### Biaxial strain in its plane as a handle on the electron affinity of Si3H (single layer)

At which biaxial strain in its plane does the electron affinity of Si3H (single layer) reach 4.054 eV, to within 0.020 eV? We answer this with LDA calculations in VASP 6.6.1. We can run the calculations at -2, -1, 0, +1 and +2 %, and at no other settings.

Starting at −2 %, we get 3.778 eV. Since the first run already used a setting at the edge of the range and gave too low a value, only one direction is left. The run with 0 % gives 3.974 eV. A straight line through the two latest results hits the target at about +0.8 %. The closest setting is +1 %, with a result of 4.062 eV. The result lies within the tolerance, and the search is done after three runs.